Here's a search for the pressure at which TiReSeS3 (P3m1) has a mean nearest-neighbour distance of 2.409 Å (tolerance 0.001 Å). All runs are PBE+D3(BJ), done in GPAW. Runs are limited to 0, 1.5, 3 and 6 GPa, and no other settings are available.

I started at 0 GPa and got 2.422 Å. The current value is too high, and pressure usually brings the atoms closer together. That makes 3 GPa the sensible next step. It gave 2.409 Å. That sits within the tolerance of the target, so no further runs are needed. Total: two runs.